The question is which biaxial strain in the (0001) plane gives AlB2PN2 (P3m1) a volume per atom of 9.58 Å³, with a tolerance of 0.03 Å³. LAK calculations in VASP settle it. Runs are restricted to -1.5, -0.75, 0, +0.75 and +1.5 %, and the search is confined to these settings.

First, 0 %: the run gives 9.68 Å³. It is known that stretching a crystal usually gives it more volume. Because the current value is too high, the next run used -0.75 % and obtained 9.56 Å³. This is within the tolerance. The search is complete after two runs. Exactly 9.58 Å³ would fall near -0.625 %, interpolated from the runs.